At which strain along [100] under uniaxial stress does the density of TiNbN2 (P4/mmm) come to 6.70 g/cm³, to within 0.01 g/cm³? Calculations with rVV10 in the unnamed plane-wave code are used to find out. Only the settings -2, -1, 0, +1 and +2 % can be run.

The first run, at +1 %, gives 6.66 g/cm³. Stretching a crystal usually lowers its density, and the value so far is too low. The next run accordingly uses 0 % and yields 6.68 g/cm³.

A straight line through the last two points meets the target at about −1.0 %, so the next run is at −1 %, the nearest available setting. It gives 6.70 g/cm³. The deviation from the target is within the tolerance, which ends the search.